## Selection by minimum direct gap within a set of crystals that contain oxygen

The question is which of 12 crystals that contain oxygen has a minimum direct gap of 3.73 eV, within 0.20 eV. The minimum direct gap is calculated one candidate at a time with rev-vdW-DF2 in VASP 6.6.1. All calculations start from structures that PBEsol had already relaxed.

The known mean atomic mass of each candidate is given in the following table.

| candidate | structure | mean atomic mass (u) |
|---|---|---|
| NaMgVO4 | Cmcm | 23.2 |
| ZnSiO3 | R-3 | 28.3 |
| SiGeN2O | Cc | 28.9 |
| NaVZnO4 | Cmcm | 29.0 |
| ZrTiPb2O6 | Pmm2 | 64.9 |
| Zn6CdO7 | R3m | 44.0 |
| ZnGeO2 | P3m1 | 42.5 |
| MgPt3O6 | Cmmm | 70.6 |
| Al2O3 | R-3c | 20.4 |
| WPbO4 | I4_1/a | 75.8 |
| KAsO2 | R-3m | 36.5 |
| TaAlO4 | C2/c | 45.3 |

Within crystals that contain oxygen, the mean atomic masses and minimum direct gaps from earlier results mostly move in opposite directions. A higher mean atomic mass thus points to a smaller minimum direct gap. This guides which candidate is tried next.

The search begins with TaAlO4, which gives a minimum direct gap of 3.33 eV.

The value is below the target. The next candidate needs a lower mean atomic mass. ZnGeO2 has 42.5 u and gives 0.58 eV.

The result for ZnGeO2 moved away from the target, against the rule of thumb. So mean atomic mass is not all that counts. To raise the value, a candidate with a lower mean atomic mass was selected. Al2O3, with 20.4 u, gave 6.08 eV.

A straight line through the last two results puts the target at a mean atomic mass of about 29.8 u. Of the crystals left, NaVZnO4 comes nearest with 29.0 u, and it gives 3.23 eV.

From a linear estimate through the last two points, the target lies at a mean atomic mass of about 27.5 u. ZnSiO3, at 28.3 u, comes closest and returns 4.17 eV.

The value is above the target. The next candidate needs a higher mean atomic mass. SiGeN2O has 28.9 u and gives 3.84 eV.

This matches the target of 3.73 eV within the tolerance. It is the crystal that was sought.